The aim here is to find the share of Sn replaced by Ge at which SnO2 (I4_1/amd) attains a lattice parameter a of 3.96 Å, to within 0.02 Å. The answer comes from calculations with rigid-ion Morse, run in LAMMPS 22 Jul 2025. Within this study, a crystal can be computed at 0, 25, 50, 75 and 100 % only.

At 50 %, the starting point, the calculation returns 3.82 Å. Too low, then, though one run cannot tell which way to adjust. A second run at 0 % produces 3.97 Å. The value is acceptably close to 3.96 Å, and no further runs are required.